This section identifies which of 12 crystals of space group Cmcm has a volume per atom of 29.7 Å³, within 0.6 Å³. The volume per atom is calculated for one candidate at a time with rVV10 in the unnamed code. The table below lists the candidates together with their known mean atomic mass.

```
candidate  mean atomic mass (u)
Si2Te                      61.3
Pb3SO6                     75.0
SnSe                       98.8
Pb3TeO6                    84.5
AuO2                       76.3
MoSe3                      83.2
GeS                        52.3
PbS                       119.6
PbSe                      143.1
B3P2N                      18.1
Pb3SeO6                    79.7
LiC2N3                     12.2
```

Among crystals of space group Cmcm, a higher mean atomic mass has in earlier results mostly gone together with a larger volume per atom, and the selection follows this relation.

1. Calculated first, AuO2 has a volume per atom of 13.7 Å³.
2. A result below the target calls for a crystal with a higher mean atomic mass. The next candidate, PbS (119.6 u), gives 27.0 Å³.
3. By a linear estimate, the target corresponds to a mean atomic mass of about 128.4 u. PbSe, whose mean atomic mass of 143.1 u is nearest among the remaining candidates, yields 29.9 Å³.

The result matches the target of 29.7 Å³ within the tolerance, so this is the crystal that was looked for.